## Finding the strain along [110] under uniaxial stress that gives CdPbF4 (P4/mmm) a target mean nearest-neighbour distance

Here I determine, with PBE calculations in GPAW, the strain along [110] under uniaxial stress at which CdPbF4 (P4/mmm) has a mean nearest-neighbour distance of 2.4437 Å within 0.0010 Å. The available settings are -1.5, 0, +1.5 and +3 %, and I have no runs between them.

The run at 0 % comes first and gives 2.4376 Å.

The value so far is too low. Since stretching a crystal usually moves its atoms apart, I moved to +3 %, which gave 2.4507 Å.

The last two runs, joined by a straight line, point to about +1.4 %. I take +1.5 % as the nearest setting and obtain 2.4440 Å.

It meets the target of 2.4437 Å within the tolerance, so I made no further runs.